We want to find the strain along [010] under uniaxial stress at which GdY3Cu2O8 (Amm2) has a uniaxial stress of -7.88 GPa, with a tolerance of 0.70 GPa. To do this, we run r2SCAN calculations in the unnamed code at several settings. Keep in mind that the search is limited to the settings -2, -1, +1 and +2 %, because runs can only be carried out at these.

Our first calculation is at +2 %. The result is 7.19 GPa. The result so far is too high. Since more stretching needs more tensile stress, the next setting should lie on the side that corrects this, so we ran +1 %, which gave 3.64 GPa. A linear estimate from the last two runs puts the target at roughly -2.2 %. The nearest setting available is -2 %, and the run there yields -7.48 GPa. That is close enough to the target of -7.88 GPa, and no further runs were needed. In total the search took three runs.